We want the density of Mg2Si (antifluorite) to come to 5.95 g/cm³, within 0.20 g/cm³, by changing the share of Mg replaced by Cd. Calculations with PBEsol in VASP show when it does. Keep in mind that runs can be done at 0, 12.5, 62.5, 87.5 and 100 % and nowhere in between.

The search begins at 12.5 %, which gives 2.60 g/cm³. This is below the target, but one point does not give a direction. A second run at 0 % gives 2.01 g/cm³.

From the last two runs, a linear estimate puts the target at about 83 %. At 87.5 %, the nearest available setting, the result is 5.99 g/cm³. This is within the tolerance, so the search stops here.